Among 12 crystals of three elements, which has a maximum zone-centre phonon frequency without LO shift of 796.18 cm⁻¹? We accept a deviation of 20.00 cm⁻¹. The maximum zone-centre phonon frequency without LO shift comes from PBEsol calculations in GPAW, one candidate at a time. The bulk modulus of every candidate is known from earlier calculations. The table lists them.

| candidate | structure | bulk modulus (GPa) |
|---|---|---|
| AlGa4As5 | I-4 | 71.1 |
| TiSiC2 | P6_3mc | 187.0 |
| Zn3TeSe2 | P-3m1 | 74.6 |
| Ti2AlRu | P4/mmm | 161.7 |
| ZnCdTe2 | P-4m2 | 46.2 |
| MnInCl3 | R3m | 34.3 |
| Al2GaNi2 | P3m1 | 150.2 |
| NaAgCl2 | P4/mmm | 41.7 |
| ZrCoAs | half-Heusler | 168.4 |
| InPO4 | I4_1/amd | 150.3 |
| LiPd2Bi | Heusler | 101.6 |
| AlCuIr | Pmmm | 160.5 |

For crystals of three elements, earlier results show that a higher bulk modulus mostly goes with a higher maximum zone-centre phonon frequency without LO shift. This guides the choice. Starting with Ti2AlRu, we obtain 321.10 cm⁻¹. Since the value is too low, the next candidate has a higher bulk modulus. That is TiSiC2, with 187.0 GPa. Its result is 790.67 cm⁻¹. That matches the target of 796.18 cm⁻¹. The search ends here.